## Search over the biaxial strain in the (001) plane for a target maximum atomic spin moment of Al2Co3Cu3 (Amm2)

The aim of this part was to find the biaxial strain in the (001) plane at which the maximum atomic spin moment of Al2Co3Cu3 (Amm2) reached 0.93 μB, within 0.01 μB. To answer this, calculations were run with PBEsol in VASP. Calculations could be done only for the settings -0.75, 0, +0.75 and +1.5 %, and no values between or beyond these were available.

A first run was made at 0 %. It gave 0.89 μB.

The value was below the target. Since one run could not show the direction, a second run was made at −0.75 %, which gave 0.84 μB.

A straight line through the last two runs reached the target at about +0.60 %. The nearest available setting was +0.75 %, which gave 0.94 μB.

As this was close enough to 0.93 μB, the search was finished.

Every calculation mentioned so far is shown in the table below, listed in the order in which it was run.

```
strain (%)  max. spin moment of an atom (μB)
0                                       0.89
−0.75                                   0.84
0.75                                    0.94
```